## Matching a wanted volume per atom among crystals that contain selenium

Which of 12 crystals that contain selenium has a volume per atom of 26.0 Å³, to within 0.4 Å³? We calculate the volume per atom with rev-vdW-DF2 in CP2K, one candidate at a time. Before any calculation, we already know the mean atomic mass of each candidate, as listed below.

```
candidate          mean atomic mass (u)
Nb2MoSnSe8 (Pmm2)                 86.02
SnPbSeS (P4/mmm)                 109.24
Al6Se5S (Cm)                      49.07
Hg2TeSe (P-4m2)                  151.94
NbWSe2S2 (Pm)                     83.13
MgZnSe2 (P-4m2)                   61.91
GeSnSe2 (Pmn2_1)                  87.32
W4Te5Se3 (Pm)                    134.19
GeSnSe2 (R-3m)                    87.32
WMo3Te4Se3S (Pm)                 104.26
HfPtTe2Se2 (P2/m)                131.12
Pb5Te4Se (I4/mmm)                162.54
```

To choose the next candidate, we use a trend seen in earlier results for crystals that contain selenium: where the mean atomic mass is higher, the volume per atom is mostly larger as well.

First we calculate MgZnSe2 and find 25.3 Å³.

Since we are below the target, we choose a crystal with a higher mean atomic mass. NbWSe2S2, at 83.13 u, gives 20.2 Å³.

Here the rule of thumb fails: the result for NbWSe2S2 moved away from the target. The mean atomic mass alone does not fix the outcome, and we keep searching. We fall short of the target, so the next candidate is HfPtTe2Se2, with a higher mean atomic mass of 131.12 u. Its result is 26.2 Å³.

This value is within the tolerance, so this crystal is the one we wanted.